This search looks for the pressure at which the density of Ga2InP3 (R3) comes to 4.210 g/cm³, within 0.020 g/cm³. Each run uses revPBE in SIESTA. Only the values 0, 1.5, 3 and 4.5 GPa can be sampled in the calculations.

The starting point is 0 GPa. It gives 4.084 g/cm³. The value is too low at this point. We moved to 1.5 GPa, since pressure raises the density. The new value is 4.176 g/cm³. The value moved toward the target but did not reach it. The next run goes further, to 3 GPa. It gives 4.263 g/cm³. The search stops here with no result within the tolerance. The neighbouring settings 1.5 GPa and 3 GPa bracket the target of 4.210 g/cm³. The closer one is 1.5 GPa, at 4.176 g/cm³. A linear estimate between them puts the target at about 2.1 GPa.